Which of 15 crystals that contain tin has a Debye temperature of 182 K, within 9 K? We calculate the Debye temperature for one candidate at a time with PBE in the unnamed plane-wave code. Earlier calculations give the mean nearest-neighbour distance of each candidate, as listed below.

```
candidate         mean nearest-neighbour distance (Å)
Hf2TiSnO8 (P2)                                   2.02
W2MoSn6 (C222)                                   2.92
GeSn3F8 (C2)                                     2.06
Y2GeSnO7 (Cm)                                    1.92
SiGe2Sn (Cm)                                     2.48
SnCO4 (P2_1)                                     1.59
Li2MgSn (P4/mmm)                                 2.94
GeSn3O8 (P-4m2)                                  2.01
ZnNiSn2 (P-3m1)                                  2.60
SnPb3Te4 (Pm-3m)                                 3.27
Sn4Se5S3 (Cm)                                    2.67
NiSnPF (P4/mmm)                                  2.24
SnSiO4 (C222_1)                                  1.69
Cu2AgSn (P4/mmm)                                 2.79
TiSn3S8 (R-3m)                                   2.53
```

Among crystals that contain tin, a larger mean nearest-neighbour distance mostly goes with a lower Debye temperature, according to earlier results. The search uses this to choose among the candidates.

The first candidate is SnSiO4, with a Debye temperature of 285 K.

Since the value is too high, the next choice is NiSnPF, with a larger mean nearest-neighbour distance of 2.24 Å. The calculation returns 287 K.

With NiSnPF, the result moves the wrong way despite the rule of thumb. Other factors besides the mean nearest-neighbour distance matter, and the search goes on. To bring the result down toward the target, we choose a larger mean nearest-neighbour distance: W2MoSn6 with 2.92 Å, giving 306 K.

The result for W2MoSn6 moves away from the target, against the rule of thumb, so the mean nearest-neighbour distance does not decide the outcome alone. The search continues. To bring the result down toward the target, we choose a larger mean nearest-neighbour distance: SnPb3Te4 with 3.27 Å, giving 183 K.

With this result, the crystal matches the target, and the search finishes.